Finding the pressure that gives Sb2PCl (P3m1) the wanted lattice parameter c

For Sb2PCl (P3m1), we search for the pressure that gives a lattice parameter c of 23.4984 Å, within 0.0400 Å. Each run uses PBEsol in VASP. We can run the calculations only at 0, 1.5, 3 and 6 GPa.

The first run, at 3 GPa, gives 23.2741 Å. With the value too low, we turn to 1.5 GPa, because pressure usually shortens the lattice parameters. This run gives 23.4822 Å. That is within the tolerance, so no further runs are needed.